The question was which of 16 crystals that contain gallium had an effective electron mass of 0.53 mₑ, within 0.02 mₑ. The effective electron mass was calculated for one candidate at a time with r2SCAN in VASP. Earlier calculations had provided the minimum direct gap for every candidate. These values are given in the following table.

| candidate | structure | minimum direct gap (eV) |
|---|---|---|
| Al4GaB3As8 | Cm | 0.778 |
| Ga4AsP3 | I-42m | 1.829 |
| GaIn5P6 | P-4m2 | 1.112 |
| Al3Ga2Sb5 | Imm2 | 1.225 |
| GaIn2P3 | Imm2 | 1.274 |
| Ga8As5P3 | P2 | 1.436 |
| AlGa6InSb8 | F-43m | 0.359 |
| GaH3NF3 | Aem2 | 6.394 |
| Ga3Sb2As5 | Imm2 | 1.331 |
| ZnAlGaS4 | I-4 | 3.521 |
| Y3Al3Ga2N8 | Pm | 2.345 |
| Al2Ga2As3P | Cm | 1.506 |
| AlGaPN | Pmc2_1 | 0.698 |
| LaGaO3 | R-3c | 4.531 |
| AgGaS2 | I-42d | 1.540 |
| AlGa2In3N6 | Cm | 1.075 |

The choice was guided by earlier results for crystals that contain gallium, in which a larger minimum direct gap mostly went with a larger effective electron mass.

1. The first candidate was Al4GaB3As8, whose effective electron mass came out as 0.16 mₑ.
2. To bring the value up, the search moved to a larger minimum direct gap: ZnAlGaS4, with 3.521 eV, gave 0.28 mₑ.
3. The result was too low. A candidate with a larger minimum direct gap was therefore chosen, GaH3NF3 at 6.394 eV, and it gave 0.54 mₑ.

The search therefore ended with this crystal, which came within the tolerance of the target.